This search looked for a crystal among 12 crystals that contain fluorine whose minimum direct gap was 4.35 eV to within 0.20 eV. Each candidate was calculated separately with LDA in GPAW 26.7.0. The crystal structures had been relaxed with PBE before these calculations. For each candidate, the mean atomic mass was known beforehand:

| candidate | mean atomic mass (u) |
|---|---|
| MgF2 (Imma) | 20.77 |
| Ba2MgF6 (P-3m1) | 45.88 |
| LiInF4 (R-3m) | 32.96 |
| KAlF4 (I-4m2) | 23.68 |
| NaScF4 (R-3m) | 23.99 |
| CaCdF4 (R-3m) | 38.08 |
| Ca2PF (R-3m) | 32.53 |
| CaLiAlF6 (P-31c) | 20.89 |
| RbAlF4 (P4/mbm) | 31.41 |
| LiAlF4 (R-3m) | 18.32 |
| HfInN2F (P-6m2) | 68.06 |
| LiGaF4 (R-3m) | 25.44 |

In earlier results for crystals that contain fluorine, a smaller minimum direct gap was mostly found where the mean atomic mass was higher. This trend guided the search.

1. For the first candidate, CaLiAlF6, the calculated minimum direct gap was 7.33 eV.
2. Being too high, the value called for a crystal with a higher mean atomic mass. CaCdF4, at 38.08 u, was chosen and gave 4.27 eV.

Its result lay close enough to the target of 4.35 eV, so this was the crystal that was looked for.